The question is simple: for which pressure does the volume per atom of Ti2Ta3NbC6 (C2) come to 10.59 Å³, within a margin of 0.03 Å³? Calculations with PBE in VASP supply the answer. Only certain settings are open to the calculations here, namely 0, 5, 10 and 20 GPa.

The first run, at 0 GPa, gives 10.91 Å³. So far the value is too high. Since pressure lowers the volume per atom, the next setting to try is 10 GPa, which gives 10.57 Å³.

With 10.57 Å³ at 10 GPa, the target is met, after two runs in all. Between the runs, an interpolation puts exactly 10.59 Å³ at about 9.41 GPa.